Task: find the pressure at which the effective hole mass of MgZnSn2O6 (R3) reaches 1.973 mₑ within 0.004 mₑ, using PBEsol calculations in Quantum ESPRESSO. The calculations can be run at 0, 2, 4, 6 and 8 GPa and at no other setting.

Start at 0 GPa, which gives 2.025 mₑ.

With the extreme setting the value is too high, which leaves settings on one side only. 2 GPa comes next and gives 1.991 mₑ.

Not far enough yet. Further on, at 4 GPa, the result is 1.971 mₑ.

This is within the tolerance of the target, so the search ends.